## The minimum direct gap across crystals that contain oxygen: a search for one value

The task: find, among 12 crystals that contain oxygen, a crystal whose minimum direct gap is 10.0 eV, within 0.1 eV. Each candidate gets its own PBE0 calculation in VASP. The structures come from an earlier relaxation with HSE06. For each candidate, the table gives the known mean atomic mass.

```
candidate  structure  mean atomic mass (u)
Mg2GeSnO6       C2/m                  33.6
Ca2MgO3        P-3m1                  25.4
SiGeO4           I-4                  27.5
Ba2TaBiO6       C2/m                  76.1
SiO2        I4_1/amd                  20.0
TiSiO4           I-4                  23.3
LaY2Al3O9         Cm                  36.1
Ag2MoO4       spinel                  53.7
SrSnO3        I4/mcm                  50.9
CaTiO3        I4/mcm                  27.2
W3MoO12         I4mm                  52.5
Zn2SiO4         Cmmm                  31.8
```

For crystals that contain oxygen, earlier results link a higher mean atomic mass to a smaller minimum direct gap in most cases. We let this steer the search.

1. First we calculate Ag2MoO4, which gives a minimum direct gap of 4.4 eV.
2. Since the value lies below the target, we move to a lower mean atomic mass and take SiO2, at 20.0 u. It yields 10.0 eV.

That value matches the target, 10.0 eV, and the search ends after two runs.